Target: a transverse speed of sound of 1.77 km/s (tolerance 0.07 km/s) among 10 crystals of space group Cmm2. I run MACE-MPA-0 in MACE on one candidate after another.

From earlier calculations I already have the volume per atom of each candidate:

```json
[
  {"candidate": "Ti2GeSnO8", "volume per atom (Å³)": 10.89},
  {"candidate": "Zr2HfTa5Si4", "volume per atom (Å³)": 17.20},
  {"candidate": "Al7CoCu4Ir4", "volume per atom (Å³)": 13.47},
  {"candidate": "Al2In2Sb3N", "volume per atom (Å³)": 26.36},
  {"candidate": "Hf2SiSnO8", "volume per atom (Å³)": 11.37},
  {"candidate": "Zr2GeSnO8", "volume per atom (Å³)": 12.22},
  {"candidate": "Hf2GeSnO8", "volume per atom (Å³)": 11.89},
  {"candidate": "Zr2V3W4Mo", "volume per atom (Å³)": 16.45},
  {"candidate": "Mg2Sb3AsO12", "volume per atom (Å³)": 11.14},
  {"candidate": "HfTi2NbO8", "volume per atom (Å³)": 11.73}
]
```

Earlier results for crystals of space group Cmm2 show that those with a larger volume per atom mostly have a lower transverse speed of sound. I use this to choose the next candidate.

The first crystal I calculate is HfTi2NbO8, with a transverse speed of sound of 3.69 km/s. Since the value is too high, I pick Al2In2Sb3N, whose volume per atom is larger at 26.36 Å³. Result: 1.73 km/s. It matches 1.77 km/s within the tolerance, so this is the crystal I wanted.